Goal: a volume per atom of 13.15 Å³ for Fe2Co3Pt3 (P-4m2), within 0.01 Å³, by choosing the strain along [001] under uniaxial stress. Method: PBE, run in VASP. Only the settings -2.4, -1.2, 0, +1.2 and +2.4 % are open to us.

The starting point is 0 %. There the value is 13.11 Å³.

So far the value is too low. We know that stretching a crystal usually gives it more volume. The search therefore moves to +1.2 %. The result is 13.15 Å³.

With 13.15 Å³ at +1.2 %, the target of 13.15 Å³ is met. The search ends after two runs.